### Which of the crystals that contain titanium reaches a given effective hole mass

The runs below search 14 crystals that contain titanium for one whose effective hole mass is 1.20 mₑ, allowing 0.06 mₑ either way. Each run covers one candidate and uses r2SCAN in VASP. The table below lists the band gap of each candidate, taken from earlier calculations.

```
candidate	structure	band gap (eV)
Ti2SnPb3O9	Cm	2.710
TiRhSb	half-Heusler	0.939
CaTiO3	cubic perovskite	2.334
TiSiC2	P-4m2	0.818
Ba3TiSn2O9	P4/mmm	2.155
BaTi3Pb2O9	Cmmm	2.036
Hf2TiSnO8	I-42m	2.734
SrTiGaIr	F-43m	0.609
HfTiPt2S8	C2/m	0.489
HfTiSe4	Pc	0.485
TiSi2GeO8	Immm	2.143
TiHg4GeSe8	C2	1.009
HfTiPb3O7	I4mm	1.742
Mg2TiO4	I-42d	4.906
```

Among crystals that contain titanium, earlier results suggest that a larger band gap mostly goes with a larger effective hole mass. The search uses this to choose the next candidate. First, Mg2TiO4 is calculated. Its effective hole mass is 2.47 mₑ. The last result is too high, so a crystal with a smaller band gap is next: CaTiO3, whose band gap is 2.334 eV. It gives 1.15 mₑ. This crystal fits the search, and no further candidates are needed.